For AuBr (P4_2/ncm), the minimum direct gap depends on the number of layers. We look for the setting that gives 2.077 eV, within 0.020 eV, using r2SCAN+D3(BJ) in VASP 6.6.1. Runs can only be made at 1, 2, 3 and 4 layers.

Our first run is at 3 layers. It yields 1.972 eV. That is too low. One run does not show which way to go, so a second run follows at 1 layer. It gives 2.340 eV. Since the target falls between the values at 1 layer and 3 layers, we try 2 layers, a setting in between. The result is 2.067 eV. The result lies within the tolerance, so no further runs are needed.